Setting the volume per atom of Zr2AuBiO6 (P4/mmm) by varying the pressure

In this section I look for the pressure that brings the volume per atom of Zr2AuBiO6 (P4/mmm) to 14.28 Å³, within 0.03 Å³, with calculations done in SevenNet 0.13.0 at the SevenNet-0 level. Only the settings 0, 1.5, 3 and 6 GPa were available for the runs.

At 1.5 GPa, the first calculation gives 14.13 Å³.

It is known that pressure lowers the volume per atom. As the current value was too low, this pointed towards 0 GPa, and that run returned 14.27 Å³. This value is sufficiently close to the target, and so no further runs were needed.